Selecting crystals that contain aluminium by band gap

Which of 11 crystals that contain aluminium has a band gap of 1.9 eV, within 0.1 eV? The band gap is calculated with HSE06+D3(BJ) in VASP 6.6.1, one candidate at a time. All calculations used structures relaxed beforehand with PBE. Already available is the mean atomic mass of every candidate, as shown below.

```
candidate	structure	mean atomic mass (u)
LaAlO3	R-3c	43
Al3Ga3SbAs5	P3m1	66
AlIn5Sb6	P3m1	111
AlSb2As3	P3m1	83
Al2InN3	Cmc2_1	35
Al3InSb4	P-43m	85
AlSb3As4	Pmm2	86
AlIn3As4	Pmm2	84
AlIn5As4P2	Cm	80
AlInS3	P6_3/mmc	48
Al2AsP	P-4m2	40
```

Earlier results show a trend for crystals that contain aluminium. Those whose mean atomic mass is higher mostly have a smaller band gap, and this guides the selection.

We start with AlIn3As4: 0.7 eV.

To bring the value up, AlIn5As4P2 is chosen for its lower mean atomic mass of 80 u. It yields 0.8 eV.

Since the value is below the target, the next candidate has a lower mean atomic mass: Al3Ga3SbAs5 at 66 u, giving 0.5 eV.

Against expectation, Al3Ga3SbAs5 moves the result away from the target. The mean atomic mass is therefore not the only factor, and further candidates follow. To bring the value up, LaAlO3 is chosen for its lower mean atomic mass of 43 u. It yields 5.5 eV.

Above target, so the search moves to AlInS3, with a higher mean atomic mass (48 u), and obtains 2.0 eV.

This is the crystal the search was looking for.